### Finding the biaxial strain in the (001) plane that gives Cu2HgSnSe4 (I-42m) a chosen refractive index at 193 nm

Calculations with r2SCAN in VASP are used to find out at which biaxial strain in the (001) plane the refractive index at 193 nm of Cu2HgSnSe4 (I-42m) equals 2.081, within 0.004. Only the following settings are available for runs: -2, -1, 0, +1 and +2 %.

The first run, at -1 %, gives 2.008. This is too low, and one run cannot tell us which way to go. A second run at -2 % gives 1.978. If the value changes linearly, the target lies at about +1.4 %. So we take +1 %, the nearest setting, and find 2.079. We have reached the target of 2.081 within the tolerance, which ends the search.